Which of 16 crystals of space group R-3m has a volume per atom of 16.4 Å³, within 0.8 Å³? To find out, the volume per atom was calculated for one candidate after another with PBE in VASP 6.6.1. The mean atomic mass of each candidate is already known and is listed in the table below.

```
candidate  mean atomic mass (u)
ScAuO2                       68
Si5CN8                       19
Sc4BN5                       26
InTl                        160
YInN2                        58
YAgF4                        45
Cd2BiCl                     117
K6CrIrF12                    35
InNi                         87
ZrMoGe2                      83
Ti2V6C5                      35
Ni4N                         50
RbLaO2                       64
Ni3AuGe6                     81
SrAg4Bi2                    134
HfV2Ni9                      67
```

Previous results indicate that, for crystals of space group R-3m, those with a higher mean atomic mass tend to have a larger volume per atom as well. I used this to select the candidates.

First, ZrMoGe2 was calculated, and the result is 18.7 Å³. Since the result is too high, I moved to ScAuO2, whose mean atomic mass is lower at 68 u, and this gives 14.2 Å³. Based on a straight line through the last two results, the mean atomic mass needed is about 75 u. The closest remaining candidate is Ni3AuGe6 (81 u), giving 16.2 Å³. As this falls within the tolerance, this crystal is the one sought, and no further crystals were examined.